The task is to find which of 11 crystals of three elements has a volume per atom of 27.276 Å³, within 0.600 Å³. The volume per atom is calculated for one candidate at a time with PBE in GPAW 26.7.0. For all candidates, the mean atomic mass is available in advance. The values are as follows.

| candidate | structure | mean atomic mass (u) |
|---|---|---|
| ZrHfO4 | I-4m2 | 55.6 |
| Li2GaPt | F-43m | 69.7 |
| Mn2BiCl | P-6m2 | 88.6 |
| SiGe4Sn3 | P-43m | 84.3 |
| CoPtF4 | Cmmm | 55.0 |
| HgPbSe2 | R-3m | 141.4 |
| Zn5SnS6 | P3m1 | 53.2 |
| TiCrC2 | P4/mmm | 31.0 |
| NiRuBi2 | P-3m1 | 144.4 |
| ZrHfSi4 | Pmma | 63.7 |
| Ta2NbC3 | C2/m | 81.8 |

The choice is guided by a trend seen in earlier results for crystals of three elements: where the mean atomic mass is higher, the volume per atom is mostly larger as well.

Starting with ZrHfO4, the result was 14.418 Å³.

As the value is too low, the search moved to a higher mean atomic mass, choosing HgPbSe2 (141.4 u). The calculation gave 27.032 Å³.

The result matches the target of 27.276 Å³, so this is the crystal that was looked for. The search took two runs.